**Electron affinity screening across films with (110) faces**

The aim is to find, among 12 films with (110) faces, one with an electron affinity of 1.365 eV (tolerance 0.080 eV). Each candidate is calculated in turn with PBE+D3 in SIESTA 5.4.2. Before these calculations, all crystal structures were relaxed with PBEsol. The table lists the band gap for each candidate, from previous calculations.

| candidate | crystal structure | film | band gap (eV) |
|---|---|---|---|
| NaAgO(110) | I4/mmm | 6.6 Å | 1.6 |
| ZnSnSb2(110) | I-42d | 4.4 Å | 0.6 |
| CsSrCl3(110) | Cmcm | 16.5 Å | 5.0 |
| Rb2Se3(110) | Cmc2_1 | 12.5 Å | 1.0 |
| MgO(110) | rock salt | 11.9 Å | 2.2 |
| Cs2InAgF6(110) | Fm-3m | 9.6 Å | 2.3 |
| AlSb(110) | zinc blende | 10.9 Å | 0.5 |
| AlAs(110) | zinc blende | 10.0 Å | 0.8 |
| SiO2(110) | rutile | 5.9 Å | 4.0 |
| LuPO4(110) | I4_1/amd | 4.8 Å | 4.4 |
| Ag3IBr2(110) | I4/mmm | 5.8 Å | 1.7 |
| MgZnO2(110) | P4/mmm | 8.5 Å | 1.5 |

Previous results for films with (110) faces say that a larger band gap mostly means a smaller electron affinity, at least within this group. The search relies on that. The first run, for ZnSnSb2(110), gives 4.116 eV. Too high, so next a crystal with a larger band gap: CsSrCl3(110) (5.0 eV), which gives 1.415 eV. That is close enough to 1.365 eV to be within the tolerance, so this crystal is the one sought.